Finding a crystal with a target defect formation energy among point defects in crystals that contain indium

Which of 10 point defects in crystals that contain indium has a defect formation energy of 2.340 eV, within 0.300 eV? We calculate the defect formation energy of one candidate at a time with MACE-MPA-0+D3(BJ) in MACE. Earlier work has calculated the outward shift of the neighbours for all candidates. The table lists them.

| candidate | crystal structure | defect | mean outward shift of neighbours (Å) |
|---|---|---|---|
| GaInS2 | P6_3mc | Ga-on-In antisite, cell of 32 atoms | -0.1 |
| In2Ge2O7 | Fd-3m | In vacancy, cell of 43 atoms | 0.1 |
| Al2In2SbAs3 | R3m | Al-on-Sb antisite, cell of 32 atoms | -0.1 |
| Al3In2Sb3P2 | R3m | In vacancy (next to 4 P), cell of 29 atoms | -0.1 |
| In2SeS | P-6m2 | S-on-In antisite (next to 1 In and 3 S), +0.8% biaxial strain in the (0001) plane, cell of 32 atoms | 0.0 |
| InCuSe2 | I-42d | Cu-on-In antisite, cell of 32 atoms | -0.2 |
| In2O3 | R3m | O vacancy (site 3 of 3), cell of 34 atoms | 0.2 |
| Sc3AlIn2N6 | P4mm | Sc vacancy (site 2 of 3), cell of 47 atoms | 0.2 |
| In4TeSe2S | P3m1 | In vacancy (site 3 of 4), cell of 31 atoms | -0.7 |
| GaInSe2 | P3m1 | Ga-on-In antisite (site 3 of 3), cell of 36 atoms | -0.1 |

Earlier results for point defects in crystals that contain indium show that those with a larger outward shift of the neighbours mostly have a higher defect formation energy as well. This trend guides the choice of candidates. The first candidate is the Al-on-Sb antisite in Al2In2SbAs3, and its defect formation energy comes out at 1.060 eV. Too low. We turn to the S-on-In antisite in In2SeS, whose outward shift of the neighbours is larger at 0.0 Å, and obtain 2.383 eV. That matches the target of 2.340 eV, and the search ends after two runs.